Calculations with SevenNet-0 in SevenNet 0.13.0, made for one candidate at a time, are used to identify which of 10 crystals that contain aluminium has a density of 8.342 g/cm³, within 0.200 g/cm³. Each candidate's mean atomic mass, known beforehand, is given in the following table.

```
candidate	mean atomic mass (u)
YSc4AlGaN7 (Cm)	33.11
Al4CoNiRu2 (R-3m)	53.46
Sc2AlSi2 (P4/mbm)	34.61
Sc2AlN3 (I4/mmm)	26.49
BaNb2Al2Pb3O12 (I4mm)	59.53
NbAl12 (Im-3)	32.05
Mn3Al3Ir2 (P-6m2)	78.78
LuSc2AlO6 (R3)	38.79
LuAl3O6 (R3)	35.19
Al2GaP3 (P3m1)	36.10
```

Guided by earlier results for crystals that contain aluminium, in which a higher mean atomic mass mostly came with a higher density, the search picks its candidates accordingly.

1. The first candidate is Al2GaP3, with a calculated density of 2.874 g/cm³.
2. Since the result falls short of the target, the next candidate is Mn3Al3Ir2, with a higher mean atomic mass of 78.78 u. Its result is 8.428 g/cm³.

Since its value falls within the tolerance, this crystal is the one sought.